Searching crystals of space group Cc for a crystal with a target minimum direct gap

This search looks through 9 crystals of space group Cc for a minimum direct gap of 0.873 eV, within 0.070 eV. I ran LDA calculations in Quantum ESPRESSO 7.5 for one candidate after another. Below, each candidate is shown with its mean atomic mass, known in advance.

| candidate | mean atomic mass (u) |
|---|---|
| Ga2S3 | 47.13 |
| SiSe2 | 62.01 |
| Ga2Se3 | 75.27 |
| Al2Te3 | 87.35 |
| Zn3SeS2 | 56.54 |
| SiGeN2O | 28.95 |
| In2Te3 | 122.49 |
| SiS2 | 30.74 |
| Ga2O3 | 37.49 |

I guide the choice by a trend seen in earlier results for crystals of space group Cc: those with a higher mean atomic mass mostly have a smaller minimum direct gap.

My first calculation was for SiGeN2O. It gave 3.906 eV. Since the value exceeds the target, I took In2Te3, whose mean atomic mass is higher at 122.49 u. The result was 0.339 eV. Since the value falls short of the target, I took Ga2Se3, whose mean atomic mass is lower at 75.27 u. The result was 0.881 eV. The calculation for Ga2Se3 gave 0.881 eV, which meets the target of 0.873 eV. The search took three runs.